Finding the biaxial strain in the (100) plane that sets the minimum direct gap of In2SiGeO7 (Cm)

Calculations with LDA in CP2K are used to locate the biaxial strain in the (100) plane at which the minimum direct gap of In2SiGeO7 (Cm) equals 2.25 eV to within 0.01 eV. All calculations used structures relaxed beforehand with PBEsol. Runs are available only at -1.6, -0.8, 0, +0.8 and +1.6 %.

At −0.8 %, the starting point, the result is 2.38 eV. The result is above the target. To learn the direction, a run at −1.6 % follows, which gives 2.41 eV. The last step went the wrong way, so the next run is on the other side, at +0.8 %. It gives 2.29 eV. A linear estimate from the last two runs puts the target near +1.60 %. The closest setting available is +1.6 %, and it yields 2.25 eV. The value falls inside the tolerance, and the search ends here.